Pressure required for a chosen band gap in LaBO3 (Pnma)

We looked for the pressure that brings the band gap of LaBO3 (Pnma) to 4.801 eV (tolerance 0.009 eV), calculating with PBEsol in the unnamed plane-wave code. Only 0, 1.5, 3 and 6 GPa can be used as settings for the runs.

We started at 0 GPa, which gives 4.739 eV. The opening run used the end setting and fell short. Only one side of the range is left to try, so the next run uses 1.5 GPa, giving 4.805 eV. Close enough to 4.801 eV, so the search is complete.